To find out which biaxial strain in the (0001) plane gives BiFeO3 (R3c) a mean nearest-neighbour distance of 2.025 Å, within 0.001 Å, we carry out a series of PBE calculations in VASP. Calculations are available only at the following settings: -2.25, -1.5, -0.75 and 0 %.

We begin at -2.25 % and obtain 2.016 Å.

The value so far is too low. Since stretching a crystal usually moves its atoms apart, the next setting to try is -0.75 %, which gives 2.022 Å.

Following a straight line through the previous two results leads to about 0.00 %, so the next run is at 0 %. It gives 2.026 Å.

This is within the tolerance, so the search ends here after three runs.

To summarise the procedure, the runs are set out below in the order in which they were carried out.

```
strain (%),mean nearest-neighbour distance (Å)
-2.25,2.016
-0.75,2.022
0,2.026
```